### Search over the biaxial strain in the (11-20) plane for a target strain normal to the plane in CdTe (wurtzite)

The target is a strain normal to the plane of 1.70 % ± 0.20 % for CdTe (wurtzite). The biaxial strain in the (11-20) plane is varied and each setting is evaluated with bond-order in LAMMPS 22 Jul 2025. Calculations are available only at the following settings: -2, -1, +1 and +2 %.

The search starts at +2 %, giving −1.65 %. The current value is too low. Since a crystal that is stretched in a plane usually gets thinner across it, the next run uses +1 % and gives −0.85 %.

A straight line through the last two runs reaches the target at about −2.2 %. The nearest available setting, −2 %, gives 1.84 %. This meets the target of 1.70 % within tolerance, and the search stops.